For Ga2TeSe (P-3m1), the biaxial strain in the (0001) plane is sought at which the mean nearest-neighbour distance equals 2.516 Å within 0.002 Å. The search uses PBEsol+D3(BJ) as implemented in SIESTA. The set of permitted settings is limited to 0, +1.2, +2.4 and +3.6 %, and any run must use one of these.

Run one is made at 0 % and gives 2.495 Å. It is known that stretching a crystal usually moves its atoms apart. With the present value too low, the search therefore moves to +1.2 %, which returns 2.503 Å. The last two points, joined by a straight line, meet the target at around +3.1 %. Taking the nearest available setting, +3.6 %, the result is 2.519 Å. Since the target falls between the values at +1.2 % and +3.6 %, a run at +2.4 %, which sits between them, comes next. This gives 2.511 Å. No setting meets the tolerance. The target of 2.516 Å lies between the results for the neighbouring settings +2.4 % and +3.6 %, but neither is close enough. The nearer is +3.6 %, at 2.519 Å. A straight line between the two results reaches the target at about +3.1 %.